Lattice parameter c of Al5CuWMo (P4/mmm) as a function of share of Al replaced by Ge

To locate the share of Al replaced by Ge that brings the lattice parameter c of Al5CuWMo (P4/mmm) to 8.170 Å (tolerance 0.001 Å), we carried out a series of PET-MAD-S 1.6 calculations with UPET. Calculations are available only at the following settings: 0, 5, 10 and 20 %.

The first run, at 20 %, gives 8.153 Å. A value below the target at the limiting setting restricted the search to the settings on the opposite side. Accordingly, 10 % was chosen for the second run, and it gave 8.163 Å. A straight line through the last two runs reaches the target at about 3.0 %. The nearest available setting, 5 %, gives 8.170 Å. This lies within the tolerance of the target value, and the search therefore stops here.